The search varies the strain along [010] under uniaxial stress until the density of Ta2Ni5Pd5 (Pmmm) matches 11.96 g/cm³ within 0.01 g/cm³, using PET-OMat-S in UPET. Runs are possible at -3, -2, -1 and 0 % only.

The first run, at 0 %, gives 11.93 g/cm³. So far the result is too low, and stretching a crystal usually lowers its density. The next run therefore uses −1 % and yields 11.96 g/cm³. The value falls within the tolerance of the target, which ends the search.